Using PET-MAD-S 1.6 in UPET 0.3.1, we calculate the lattice parameter a of 11 crystals with the fluorite structure in sequence until one reaches 4.698 Å within 0.060 Å. Each candidate's mean atomic mass, known in advance, is given in the table.

```
candidate,mean atomic mass (u)
TaAl2,78.3
HfSi2,78.2
NiSi2,38.3
PbF2,81.7
PO2,21.0
SnO2,50.2
YH2,30.3
HfH2,60.2
TiH2,16.6
MgF2,20.8
GeO2,34.9
```

The choice of the next candidate follows a trend seen in earlier results for crystals with the fluorite structure: a higher mean atomic mass mostly accompanies a larger lattice parameter a. We start with NiSi2, which gives 5.370 Å. The value is too high. Next comes TiH2, with a lower mean atomic mass of 16.6 u, giving 4.425 Å. The last two results, joined by a straight line, point to a mean atomic mass of roughly 22.9 u. PO2, with 21.0 u, is nearest among those left and returns 4.708 Å. After three runs, this crystal is identified as the one sought.